**Density of MoB2 (P6_3/mmc) as a function of pressure**

This section determines the pressure at which the density of MoB2 (P6_3/mmc) reaches 7.22 g/cm³, within 0.02 g/cm³, using PBE calculations in CP2K 2026.2. Runs can be carried out at 0, 4, 8 and 16 GPa, and at no other setting.

The search begins at 0 GPa, where the result is 7.05 g/cm³. The value obtained so far is too low. Since pressure raises the density, the next run uses 4 GPa, which gives 7.14 g/cm³. By a linear estimate through the last two points, the target lies at about 7.6 GPa. The next run therefore uses 8 GPa and gives 7.23 g/cm³. With the result inside the tolerance, the search is complete after three runs.